Target: a lattice parameter c of 7.436 Å ± 0.010 Å for GeSn (Imm2). Runs with PBE in VASP vary the share of Ge replaced by Si until the target is met. Runs are possible only at 0, 25, 50, 75 and 100 %.

The first try uses 50 % and yields 7.497 Å. The value lies above the target, and a single point gives no direction. We therefore try 75 % and get 7.437 Å. With this result inside the tolerance, the search ends. It takes two runs in all.